Locating the biaxial strain in the (001) plane at which Mn2FeCo3Ni6 (Pmm2) reaches a target volume per atom

Using the unnamed code with PBE, we locate the biaxial strain in the (001) plane at which Mn2FeCo3Ni6 (Pmm2) reaches a volume per atom of 11.39 Å³ to within 0.01 Å³. The available settings are limited to -0.8, 0, +0.8 and +1.6 %.

We start at 0 % and obtain 11.23 Å³. So far the result is too low. From physics, stretching a crystal usually gives it more volume. This points to +1.6 %, and the run gives 11.39 Å³. The search therefore ends after two runs, since the result falls within the tolerance.